### Searching crystals of four elements for a given Young's modulus

This search goes through 10 crystals of four elements for a Young's modulus of 123.4 GPa, within 7.0 GPa. PET-OMat-S calculations in UPET 0.3.1 treat one candidate at a time. Each candidate's volume per atom is already known from earlier calculations, as listed below.

| candidate | volume per atom (Å³) |
|---|---|
| MgFeCuMo (P4mm) | 14.39 |
| InCuSnBi (P3m1) | 25.97 |
| AlIn2SbAs4 (P3m1) | 29.17 |
| ZrHf2MoN4 (P3m1) | 11.77 |
| Ni2PdRuSi8 (P4/mmm) | 14.41 |
| ZnRhIrGe (F-43m) | 14.09 |
| Al6CuIrMo (I4mm) | 17.33 |
| ZrMn2Ru4Mo (R-3m) | 15.03 |
| Nb4Bi2SbAs (Pc) | 21.63 |
| BaCaCd4Sb4 (P2/m) | 31.66 |

Earlier results for crystals of four elements suggest that a larger volume per atom usually comes with a lower Young's modulus. The search uses this.

Starting with Al6CuIrMo gives 81.8 GPa. The result falls short of the target, so a crystal with a smaller volume per atom follows. ZnRhIrGe, with 14.09 Å³, gives 127.0 GPa. This crystal meets the target of 123.4 GPa, and the search ends after two runs.